The question addressed is which of 8 crystals that contain magnesium reaches an elastic constant C11 of 61.95 GPa, within 3.00 GPa. The elastic constant C11 is obtained candidate by candidate from MACE-MPA-0 calculations in MACE 0.3.16.

Values of the volume per atom from earlier calculations are listed below for all candidates.

\begin{tabular}{lr}
\hline
candidate & volume per atom (Å³) \\
\hline
MgCd3Se2S2 (P3m1) & 27.5 \\
SrMgCuAs2 (P3m1) & 23.5 \\
Mg4ZnSe5 (I4/m) & 20.5 \\
Mg2ZnCdO4 (R-3m) & 10.7 \\
MgZnNiAu (P4/mmm) & 15.2 \\
Mg6Sb3As (R-3m) & 28.4 \\
MgZn5Se6 (P3m1) & 24.3 \\
MgZnHgO3 (P3m1) & 14.1 \\
\hline
\end{tabular}

Among crystals that contain magnesium, a larger volume per atom has in earlier results mostly gone with a lower elastic constant C11, and the selection is guided accordingly. For MgZnNiAu, the first candidate, the elastic constant C11 comes out as 137.67 GPa. The value is above the target. A larger volume per atom is therefore sought, and SrMgCuAs2 (23.5 Å³) is calculated next, giving 80.27 GPa. Drawing a straight line through the two most recent results, one expects the target at a volume per atom of roughly 26.1 Å³. Among those left, MgCd3Se2S2 (27.5 Å³) is nearest, and its result is 66.81 GPa. As the result exceeds the target, the next candidate should have a larger volume per atom. Mg6Sb3As, at 28.4 Å³, is chosen and yields 61.70 GPa. It is thus the crystal that was sought, and the search ends here.